### Search over pressure for a wanted band gap of Se (R-3)

At which pressure would the band gap of Se (R-3) come to 1.336 eV, within 0.020 eV? This was determined by LDA calculations in GPAW 26.7.0. The geometries had been relaxed with a different method, HSE06+D3, prior to these calculations. The set of settings at which runs could be made was restricted to 0, 1.5, 3 and 4.5 GPa.

The search began at 1.5 GPa, which gave 1.059 eV. The value was below the target. Since one run gave no direction, a second run followed at 4.5 GPa, giving 0.893 eV. The last step had gone the wrong way, so the next run was made at 0 GPa, on the other side. It gave 1.344 eV. The result lay close enough to the target of 1.336 eV, so the search stopped here.